For GaAlN2 (P3m1), the biaxial strain in the (0001) plane was sought at which the strain normal to the plane equals −0.496 % to within 0.100 %, using UPET 0.3.1 with PET-OMat-S. Runs can be carried out at -2.4, -1.2, +1.2 and +2.4 % and at no other settings.

The search was started at −1.2 %, where a value of 0.520 % was obtained. Because a crystal that is stretched in a plane usually gets thinner across it, a result that is too high indicates on which side the next setting lies. +2.4 % was therefore run, giving −1.088 %. A straight line through the last two runs reaches the target at about +1.1 %. The nearest available setting, +1.2 %, gave −0.534 %. This lies within the tolerance, and the search was completed.